The question taken up next concerns LiAl2Ni (Heusler): which pressure gives it a Fermi velocity of 9.292 ×10⁵ m/s, to within 0.007 ×10⁵ m/s? It is settled by calculations with PBE in Elk 10.4.9. Calculations are available at 0, 2, 4 and 8 GPa and at no other settings.

Starting at 0 GPa gives a value of 9.241 ×10⁵ m/s.

The first run was placed at one end of the range of settings, and its result came out too low. Only settings on one side are left to try, so the search moves to 4 GPa, which gives 9.314 ×10⁵ m/s.

Fitting a straight line to the last two runs gives an estimate of about 2.8 GPa for the target. With 2 GPa as the nearest available setting, the result is 9.279 ×10⁵ m/s.

Both 2 GPa and 4 GPa, adjacent in the list of settings, give results on opposite sides of the target of 9.292 ×10⁵ m/s, and neither is close enough. The nearer is 2 GPa, with 9.279 ×10⁵ m/s. Interpolating linearly between them gives about 2.7 GPa.